We now seek, among 11 crystals of space group P-3m1 that contain molybdenum, a crystal with a c-axis Drude plasma energy of 6.371 eV, allowing 0.200 eV. The c-axis Drude plasma energy is obtained with PBEsol in the unnamed plane-wave code for one candidate after another.

We begin from the volume per atom of the candidates, available from earlier calculations and listed below.

```
candidate  volume per atom (Å³)
TaMoC2                    10.86
Ta2MoC3                   10.68
TaMo2C2N                  10.37
HfMo2C3                   10.75
TaMo2                     15.99
TiMoC2                    10.45
Nb2Mo                     16.65
IrMo                      14.73
Ti2Mo                     15.74
WMo2                      15.44
WMoC2                     10.31
```

Within crystals of space group P-3m1 that contain molybdenum, earlier results show a larger volume per atom mostly paired with a higher c-axis Drude plasma energy, and this is what guides the choice here.

For TiMoC2, the first candidate, the calculation gives a c-axis Drude plasma energy of 3.616 eV.

The result lies below the target. We therefore turn to a crystal with a larger volume per atom, namely IrMo (14.73 Å³), and obtain 4.933 eV.

To bring the value up, we move to a larger volume per atom and take Nb2Mo, at 16.65 Å³. The calculation gives 8.120 eV.

A straight line through the last two points meets the target at a volume per atom of about 15.60 Å³. The nearest candidate left, Ti2Mo with 15.74 Å³, gives 6.297 eV.

This crystal is therefore the one we were looking for.